This entry searches 10 crystals of space group P3m1 for an effective hole mass of 0.223 mₑ, allowing a deviation of 0.010 mₑ. Each candidate is calculated separately with PBE in CP2K. The crystal structures had previously been relaxed with PBEsol, and these calculations were made on the relaxed structures.

The band gap of each candidate, known from earlier calculations, is listed in the table below.

```
candidate   band gap (eV)
Zn6Te5Se              0.7
Y6AlGaN8              1.2
MgZn5S6               2.2
ZnCdHgS3              0.6
Al2Ga6As7P            0.7
Al2GaInP4             1.2
Y4AlGaAs6             0.6
MgCd2Te2Se            0.6
Al4GaInSb6            0.3
Hf2SiPbO8             1.5
```

For crystals of space group P3m1, previous results indicate that the effective hole mass is mostly larger where the band gap is larger. The choice of the next candidate is based on this trend.

1. The first candidate is MgZn5S6, for which the effective hole mass comes out as 0.479 mₑ.
2. A smaller band gap is called for, as the last value was too high. For Hf2SiPbO8, with a band gap of 1.5 eV, the calculation gives 3.961 mₑ.
3. Against the expected tendency, Hf2SiPbO8 lies further from the target. Evidently the band gap does not determine the result alone. The search proceeds. As the result exceeds the target, the next candidate should have a smaller band gap. Al4GaInSb6, with 0.3 eV, gives 0.153 mₑ.
4. Since the value is too low, Y4AlGaAs6 is calculated next, its band gap (0.6 eV) being larger. The result is 0.212 mₑ.
5. Being too low, this result points to a crystal with a larger band gap. The choice falls on Zn6Te5Se (0.7 eV), which yields 0.228 mₑ.

This value agrees with the target of 0.223 mₑ within the tolerance, so this crystal is the one sought.